Selection of crystals that contain yttrium by density

Among 13 crystals that contain yttrium, one with a density of 7.1 g/cm³, within 0.1 g/cm³, was sought. Candidates were calculated one after another with PBEsol, using VASP. Below, the already known mean atomic mass is listed for every candidate.

| candidate | structure | mean atomic mass (u) |
|---|---|---|
| YSe2 | fluorite | 82.3 |
| Y2HgSe4 | P4/mmm | 99.2 |
| YAlNi | P-62m | 58.2 |
| CaY | C2/m | 64.5 |
| Rb2YInF6 | Fm-3m | 48.9 |
| YAlSi | Cmcm | 48.0 |
| LaYH6 | P4/mmm | 29.2 |
| KYSe2 | P4/mmm | 71.5 |
| YbY | P4/mmm | 131.0 |
| YPd2P2 | I4/mmm | 72.7 |
| YI | P-3m1 | 107.9 |
| YSn3 | Fm-3m | 111.3 |
| YAl3N4 | P-1 | 28.2 |

The search was guided by a trend seen earlier for crystals that contain yttrium: where the mean atomic mass was higher, the density was mostly higher as well.

The first candidate was Rb2YInF6, whose density came out as 3.9 g/cm³.

To raise the value, YSn3 was calculated next, its mean atomic mass being 111.3 u and thus higher. The result was 6.9 g/cm³.

Too low. The search moved to a higher mean atomic mass and chose YbY, at 131.0 u, which gave 7.1 g/cm³.

This was the crystal sought, and the search ended after three runs.